We seek the biaxial strain in the (110) plane at which ZnN2O6 (Pa-3) has a volume per atom of 12.014 Å³, within 0.030 Å³. The answer comes from SevenNet-0 calculations in SevenNet. Only the settings -4.5, -3, -1.5 and 0 % are available for runs.

The first run, at 0 %, gives 12.352 Å³.

The current result is too high. Because stretching a crystal usually gives it more volume, the search turned to −1.5 %, which gave 12.172 Å³.

The last two runs define a straight line. It meets the target near −2.8 %. The nearest setting we can use is −3 %, which gives 12.002 Å³.

The result lies within the tolerance. No further runs are needed.